## Finding the pressure that gives Hf3SiO8 (P2/m) a chosen minimum direct gap

The task is to find the pressure at which Hf3SiO8 (P2/m) has a minimum direct gap of 3.131 eV, give or take 0.020 eV. We use PBEsol in Quantum ESPRESSO 7.5 and try one setting after another. Only 0, 4, 8 and 12 GPa are available as settings for the runs, and any answer must be chosen from among them.

We begin with a first run at 0 GPa, which gives 2.994 eV. Since the first run sat at the edge of the available settings and its value was too low, all remaining candidates lie on one side. Of these, 8 GPa comes next, and it gives 3.099 eV.

Using a straight line through the last two points, we estimate that the target lies at about 10.4 GPa. The run at 12 GPa, the nearest available setting, yields 3.188 eV. Since 8 GPa and 12 GPa are neighbours and the target 3.131 eV lies between their results, there is nothing left to try, and neither result is close enough. The best we can offer is 8 GPa, with 3.099 eV. A straight line through the two results reaches the target at roughly 9.4 GPa.